This protocol describes a search through 11 zinc vacancies for a defect formation energy of 2.29 eV, within 0.20 eV. The candidates are calculated one by one with VASP at the PBEsol level. Previous calculations provide the outward shift of the neighbours of all candidates, and we summarise them in the table that follows.

```json
[
  {"candidate": "ZnS", "crystal structure": "R3m", "defect": "Zn vacancy (site 6 of 7), cell of 41 atoms", "mean outward shift of neighbours (Å)": -0.086},
  {"candidate": "Zn3Te2Se", "crystal structure": "P3m1", "defect": "Zn vacancy (site 4 of 6), cell of 35 atoms", "mean outward shift of neighbours (Å)": -0.236},
  {"candidate": "Mg2Zn3CdSe6", "crystal structure": "P3m1", "defect": "Zn vacancy (site 1 of 3), cell of 35 atoms", "mean outward shift of neighbours (Å)": -0.071},
  {"candidate": "ZnAlInO4", "crystal structure": "Imma", "defect": "Zn vacancy, cell of 27 atoms", "mean outward shift of neighbours (Å)": 0.144},
  {"candidate": "MgZnSeS", "crystal structure": "P3m1", "defect": "Zn vacancy, cell of 35 atoms", "mean outward shift of neighbours (Å)": 0.017},
  {"candidate": "Zn2SnO4", "crystal structure": "spinel", "defect": "Zn vacancy, cell of 27 atoms", "mean outward shift of neighbours (Å)": 0.158},
  {"candidate": "ZnCdSe2", "crystal structure": "P-4m2", "defect": "Zn vacancy, +3% biaxial strain in the (001) plane, cell of 31 atoms", "mean outward shift of neighbours (Å)": -0.059},
  {"candidate": "Mg2Zn2CdO5", "crystal structure": "Cm", "defect": "Zn vacancy (site 1 of 2), cell of 29 atoms", "mean outward shift of neighbours (Å)": 0.262},
  {"candidate": "Zn5CdS6", "crystal structure": "P3m1", "defect": "Zn vacancy (site 3 of 5), cell of 35 atoms", "mean outward shift of neighbours (Å)": -0.092},
  {"candidate": "Zn6SeS5", "crystal structure": "P3m1", "defect": "Zn vacancy (site 6 of 6), cell of 35 atoms", "mean outward shift of neighbours (Å)": -0.065},
  {"candidate": "Zn4Cd2Te3Se3", "crystal structure": "P3m1", "defect": "Zn vacancy (site 1 of 4), cell of 35 atoms", "mean outward shift of neighbours (Å)": -0.209}
]
```

For zinc vacancies, earlier results indicate that the defect formation energy is mostly higher when the outward shift of the neighbours is larger. The next candidate is chosen with this in mind. The first calculation, for the Zn vacancy in MgZnSeS, gives 3.98 eV. Since we are above the target, we move to a smaller outward shift of the neighbours. The Zn vacancy in Zn4Cd2Te3Se3, at −0.209 Å, gives 2.17 eV. This value matches the target of 2.29 eV, so the crystal is the one sought, and we stop here.